For SiO2 (P6_422), the minimum direct gap depends on the strain along [1-100] under uniaxial stress. The search seeks a minimum direct gap of 9.94 eV, within 0.01 eV. The calculations use GPAW 26.7.0 with GLLB-SC. Structure relaxation was done earlier, with r2SCAN. Runs can be made at 0, +1.5, +3 and +4.5 % only.

At 0 %, the first result is 9.98 eV. A result that is too high at an extreme setting leaves settings on one side only. The search therefore continued with +1.5 %. This run gave 9.97 eV.

The value moved toward the target but did not reach it. So +3 % is tried next. It gives 9.94 eV. This is close enough to the target. The search took three runs in all.

The table below lists all runs described above, in the order in which they were made.

| strain (%) | minimum direct gap (eV) |
|---|---|
| 0 | 9.98 |
| 1.5 | 9.97 |
| 3 | 9.94 |